Problem: determine the share of Nb replaced by Ta that gives NbMo2 (Fmmm) a lattice parameter c of 13.725 Å ± 0.003 Å. Method: PET-MAD-S 1.6, as run in UPET 0.3.1. The setting can take only the values 0, 8.33, 12.5 and 25 %, and each run uses one of these.

The first run, at 8.33 %, gives 13.707 Å.

The value is too low. To learn which way it moves, a second run is made at 12.5 %, and the result is 13.698 Å.

The value moved away from the target, so the direction is reversed. At 0 % the result is 13.726 Å.

This meets the target of 13.725 Å within the tolerance. The search is complete.

The following table gives the runs in the sequence in which they were carried out.

| share replaced (%) | c (Å) |
|---|---|
| 8.33 | 13.707 |
| 12.5 | 13.698 |
| 0 | 13.726 |